The aim is to identify, among 8 crystals of space group Cm that contain phosphorus, one with a bulk modulus of 60 GPa within 2 GPa. The candidates are calculated one after the other with PET-OMat-S in UPET 0.3.1. The table below lists the mean nearest-neighbour distance of the candidates, as obtained in earlier calculations.

\begin{tabular}{lr}
\hline
candidate & mean nearest-neighbour distance (Å) \\
\hline
Ga2In4As3P3 & 2.489 \\
Al3Ga3P2N4 & 2.012 \\
K4Na2Al2AsP3 & 2.814 \\
In4AsP3 & 2.593 \\
Al3In3As4P2 & 2.499 \\
Al2Ga3Sb4P & 2.573 \\
Al6Sb3AsP2 & 2.483 \\
Al3Ga2In3P3N5 & 2.080 \\
\hline
\end{tabular}

For crystals of space group Cm that contain phosphorus, a larger mean nearest-neighbour distance has mostly been found to go with a lower bulk modulus in earlier results, and the choice of the next candidate is guided accordingly.

The calculation is first performed for Al3Ga3P2N4, yielding a bulk modulus of 133 GPa. To lower the result, a crystal with a larger mean nearest-neighbour distance is required, and Al2Ga3Sb4P, with 2.573 Å, is selected. It gives 50 GPa. A straight line through the last two results places the target at a mean nearest-neighbour distance of about 2.505 Å. Of the candidates left, Al3In3As4P2 comes nearest, with 2.499 Å, and it gives 60 GPa. This crystal meets the target of 60 GPa within the tolerance and is thus the one that was sought. The search required three runs.